## Finding the pressure that gives TiTaGe2O6 (Fm-3m) the wanted lattice parameter a

At which pressure does the lattice parameter a of TiTaGe2O6 (Fm-3m) come to 7.74 Å, within 0.01 Å? Calculations with PBEsol in VASP answer this. The settings that can be run are 0, 4, 8 and 16 GPa, and nothing in between.

We start at 0 GPa and obtain 7.83 Å.

So far the result is too high, and it is known that pressure usually shortens the lattice parameters. The search therefore continues with 4 GPa and obtains 7.78 Å.

A straight line through the last two runs reaches the target at about 7.2 GPa. The nearest available setting is 8 GPa, which gives 7.74 Å.

Since this is within the tolerance, no further runs are needed. In total the search took three runs.